### PdTeSe (P3m1): finding the biaxial strain in the (11-20) plane that gives a wanted strain normal to the plane

At what biaxial strain in the (11-20) plane does the strain normal to the plane of PdTeSe (P3m1) reach 1.0 %, within 0.2 %? Calculations with PBE+D3(BJ) in VASP 6.6.1 were used to find out. Calculations are available only at the following settings: -2, -1, +1 and +2 %.

At +2 %, the starting point, the result is −2.2 %.

The value so far is too low. Since a crystal that is stretched in a plane usually gets thinner across it, the next setting to try is +1 %, which gives −1.0 %.

From the last two runs, a linear estimate places the target at about −0.7 %. At −1 %, the closest available setting, the result is 1.0 %.

That is close enough to the target of 1.0 %, and the search ends.

Each run discussed above appears in the table below, in the order it was performed.

| strain (%) | normal strain (%) |
|---|---|
| 2 | −2.2 |
| 1 | −1.0 |
| −1 | 1.0 |